Our question concerns In2AsP (R3m): what biaxial strain in the (10-10) plane brings its mean nearest-neighbour distance to 2.571 Å, give or take 0.002 Å? To find out, we run PBEsol calculations in VASP. Keep in mind that runs are available only at -1.5, 0, +1.5 and +3 %, so the answer has to be one of these values.

As a starting point we take +1.5 %, and the result is 2.585 Å. Our current result is too high, and we know that stretching a crystal usually moves its atoms apart. This tells us which side of the range to search, and the next run, with -1.5 %, gives 2.552 Å. If we draw a straight line through the two most recent results, it meets the target near +0.2 %. We therefore run at 0 %, the closest setting we can use, and get 2.570 Å. The result is within the accepted tolerance, so we can stop.